A value of the biaxial strain in the (10-10) plane is looked for at which the in-plane stress of Ta2NbN3 (P-6) lies within 1.000 GPa of 10.109 GPa. The calculations are done in UPET with PET-MAD-S 1.6. The choice of settings is limited, since a run can be set up only at -2, -1, +1 and +2 %.

To begin with, a calculation is made at +1 %. It gives 4.895 GPa. So far the result is too low. It is known that more stretching needs more tensile stress. Accordingly, +2 % is tried next, and 9.686 GPa is obtained. The result is close enough to the target, 10.109 GPa, and no further runs are needed. In total, two runs were made.